At which pressure does the density of TiCo6Mo (P-6m2) come to 9.922 g/cm³, within 0.030 g/cm³? This is determined here by calculations with PBEsol, carried out in VASP 6.6.1. Runs can be performed at 0, 4, 8 and 16 GPa, and at no settings in between.

Starting from 0 GPa, the first result is 9.397 g/cm³.
At this point the result is too low. It is known that pressure raises the density. This points the search toward 4 GPa, where the value is 9.534 g/cm³.
From the last two runs, a linear estimate puts the target at about 15.3 GPa. The closest setting available is 16 GPa, and there the result is 9.909 g/cm³.
This meets the target of 9.922 g/cm³: at 16 GPa, the value is 9.909 g/cm³, reached after three runs.

The runs discussed above are summarized below, listed in the sequence in which they were made.

| pressure (GPa) | density (g/cm³) |
|---|---|
| 0 | 9.397 |
| 4 | 9.534 |
| 16 | 9.909 |